Problem: which of 12 crystals of two elements has a maximum zone-centre phonon frequency without LO shift of 221.9 cm⁻¹, within 20.0 cm⁻¹? The maximum zone-centre phonon frequency without LO shift is calculated for one candidate at a time with PET-OMAD-S in UPET.

From earlier calculations we already have the volume per atom for every candidate:

| candidate | structure | volume per atom (Å³) |
|---|---|---|
| NbSi2 | Cmcm | 14.63 |
| TcSi | P2_13 | 13.21 |
| Zn2Pb | antifluorite | 22.78 |
| In2Pd | antifluorite | 21.43 |
| Nb3Sb | Pm-3n | 17.98 |
| Ge3C | P2_1/m | 17.22 |
| NbAl5 | P6_322 | 15.92 |
| Hf3Ta2 | P3m1 | 20.00 |
| V3Ge | Pm-3n | 13.00 |
| SiO2 | C222_1 | 15.38 |
| PdSi2 | fluorite | 15.87 |
| Ti2Cd | I4/mmm | 17.59 |

To guide the choice, we use a trend from earlier results for crystals of two elements: those with a larger volume per atom mostly have a lower maximum zone-centre phonon frequency without LO shift.

To start, we take NbSi2, which gives 444.7 cm⁻¹. Too high, then. Next is Ti2Cd, whose volume per atom of 17.59 Å³ is larger, and it yields 286.0 cm⁻¹. By a straight line through the two latest results, the target lies near a volume per atom of 18.79 Å³. Trying Nb3Sb (17.98 Å³) gives 232.9 cm⁻¹. That result matches the target of 221.9 cm⁻¹, and the search stops after three runs.